Screening crystals that contain germanium for a target minimum direct gap

Which of 10 crystals that contain germanium has a minimum direct gap of 0.816 eV, within 0.100 eV? The minimum direct gap is calculated for one candidate at a time with RPBE in VASP. The calculations start from structures that had already been relaxed with r2SCAN. The mean atomic mass of each candidate is already known and is listed below:

| candidate | mean atomic mass (u) |
|---|---|
| SiGe (wurtzite) | 50.36 |
| Ge3Sn3N8 (C2) | 49.01 |
| GeO2 (Pccn) | 34.88 |
| GeO2 (P3_221) | 34.88 |
| Mg2SiGeO6 (R3) | 24.53 |
| GeSnO4 (I-4m2) | 42.56 |
| Mg2TiGeO6 (R3) | 26.51 |
| GeO2 (P6_222) | 34.88 |
| Mg2HfGeO6 (R3) | 39.57 |
| Mg2GeSnO6 (R3) | 33.59 |

Earlier results for crystals that contain germanium show that those with a higher mean atomic mass mostly have a smaller minimum direct gap. This guides the choice of the next candidate.

1. The calculation for Mg2TiGeO6, the first candidate, gives 3.143 eV.
2. Too high, so GeSnO4 is tried next, with a higher mean atomic mass of 42.56 u. Its result is 2.082 eV.
3. Since the value is too high, the search turns to a higher mean atomic mass, choosing SiGe (50.36 u). It gives 0.544 eV.
4. On a straight line through the two latest results, the target corresponds to a mean atomic mass near 48.98 u. Next is Ge3Sn3N8, the closest of those left at 49.01 u. It gives 0.747 eV.

This is the crystal the search was looking for, found after four runs.